**Which of the crystals of two elements meets a target band gap**

Calculations with HSE06@PBE in GPAW 26.7.0 search 10 crystals of two elements for a band gap of 3.90 eV, within 0.20 eV, one candidate at a time. We take the geometries from an earlier relaxation with PBE.

For every candidate, the mean atomic mass is available beforehand and appears in the table below.

| candidate | structure | mean atomic mass (u) |
|---|---|---|
| Na3Sb | P6_3/mmc | 48 |
| SiO2 | C2 | 20 |
| SiO2 | Imma | 20 |
| PbCl2 | rutile | 93 |
| GeO2 | P6_322 | 35 |
| TlI | CsCl type | 166 |
| ZrO2 | Pca2_1 | 41 |
| Cs2O | R-3m | 94 |
| Si11Ge | Cm | 32 |
| HfC | zinc blende | 95 |

For crystals of two elements, earlier results link a higher mean atomic mass to a smaller band gap in most cases, and the search relies on this link.

A calculation for SiO2 (Imma), the first candidate, yields 7.15 eV.

That is too high, so the next candidate has a higher mean atomic mass: PbCl2, at 93 u. It gives 3.95 eV.

With this result, the search has found the crystal it looks for.